**A target Debye temperature among crystals that contain barium**

Among 10 crystals that contain barium, one with a Debye temperature of 228.1 K, within 10.0 K, is sought. Candidates are calculated one at a time with PET-OMat-S in UPET 0.3.1. Earlier calculations give the mean nearest-neighbour distance of each candidate, as listed below.

| candidate | mean nearest-neighbour distance (Å) |
|---|---|
| BaLi2Se2 (I4/mmm) | 2.76 |
| Ba2MnTeO6 (Fm-3m) | 2.19 |
| BaCaLi2Bi2 (P-3m1) | 3.09 |
| BaMnPb2 (I4/mmm) | 3.15 |
| BaTaO3 (cubic perovskite) | 2.23 |
| BaCu2S2 (I4/mmm) | 2.58 |
| Ba4MgZnAs4 (I222) | 2.93 |
| Ba2Mg3Zr2Co2 (P2/m) | 2.83 |
| BaHfBiSb (R3m) | 3.11 |
| BaCaMn2O6 (P4/mmm) | 2.11 |

For crystals that contain barium, earlier results show that the Debye temperature is mostly lower when the mean nearest-neighbour distance is larger, so the next candidate is chosen with that in mind.

Calculated first, BaCaMn2O6 gives a Debye temperature of 515.9 K. That is too high, so a crystal with a larger mean nearest-neighbour distance comes next: BaCaLi2Bi2, with 3.09 Å. It gives 213.7 K. That lies below the target. Choosing a smaller mean nearest-neighbour distance leads to Ba4MgZnAs4, at 2.93 Å, which gives 199.9 K. Against expectation, the value for Ba4MgZnAs4 moves off target. Other factors besides mean nearest-neighbour distance play a part, and the search goes on. Since the value is too low, BaLi2Se2 follows, with its smaller mean nearest-neighbour distance of 2.76 Å. The result is 252.5 K. By a straight line through the last two results, the target lies at a mean nearest-neighbour distance of roughly 2.84 Å. Next is Ba2Mg3Zr2Co2 (2.83 Å), with a result of 232.2 K. It is therefore the crystal that was sought, and no further candidates need checking.